Which of the sheets that contain selenium reaches a wanted effective hole mass

Which of 8 sheets that contain selenium has an effective hole mass of 0.881 mₑ, within 0.100 mₑ? I calculate the effective hole mass with LDA in CP2K, one candidate at a time. Before these calculations, the structures were relaxed with PBE+D3(BJ).

From earlier calculations, I already have the band gap for every candidate:

| candidate | form | band gap (eV) |
|---|---|---|
| Zr2Se3S3 | single layer | 0.35 |
| Mo2SeS3 | 2 layers | 1.15 |
| As2Se3 | 3 layers | 0.94 |
| ZnCd3Se4 | 3 layers | 1.00 |
| MoSe2 | 3 layers | 0.90 |
| GaSe | single layer | 1.87 |
| GaIn5Se5S | single layer | 1.49 |
| Sb2Se3 | 2 layers | 0.66 |

I chose candidates with this in mind: among sheets that contain selenium, earlier results show that the effective hole mass is mostly larger where the band gap is larger.

Sb2Se3 comes first, and its effective hole mass is 0.685 mₑ.

Too low, so next comes MoSe2 with a larger band gap of 0.90 eV, giving 0.850 mₑ.

This crystal meets the target of 0.881 mₑ, which ends the search.